# Finding the biaxial strain in the (0001) plane at which GaAlAs2 (P3m1) reaches a wanted minimum direct gap

For GaAlAs2 (P3m1), we ask which biaxial strain in the (0001) plane gives a minimum direct gap of 0.804 eV, with a tolerance of 0.010 eV, and answer it with PBEsol runs in VASP. Runs can be performed at -2.4, -1.6, -0.8 and 0 %, but not at any intermediate setting.

The first calculation, at -2.4 %, yields 0.896 eV. The first run used an end setting of the range and gave a value that is too high, so only settings on one side remain. We therefore continue with -0.8 %, which gives 0.780 eV. The results at -2.4 % and -0.8 % bracket the target. At -1.6 %, between the two, we obtain 0.848 eV. Between the neighbouring settings -1.6 % and -0.8 % the result passes through 0.804 eV, yet neither run falls within the tolerance. Of the two, -0.8 % is closer, giving 0.780 eV. Interpolating linearly, we expect the target at roughly -1.08 %.